We want the pressure at which V3Si (Pm-3n) has a shortest interatomic distance of 2.330 Å, give or take 0.001 Å. The runs below use PBEsol in the unnamed plane-wave code. The settings available are -2, -1, 0, 0.7, 1.8, 4.2, 9, 18, 30, 45 and 60 GPa. No other values can be run.

At 30 GPa the result is 2.237 Å. At this point the result is too low. The physics helps here: pressure usually brings the atoms closer together. So 18 GPa is the sensible next step, and it returns 2.268 Å.

The linear estimate through the last two runs is about -6.00 GPa. Running the nearest setting, -2 GPa, gives 2.332 Å. Drawing a straight line through the last two points puts the target near -1.38 GPa. The closest setting I can use is -1 GPa, and it gives 2.329 Å. That is within the tolerance, so the search stops here.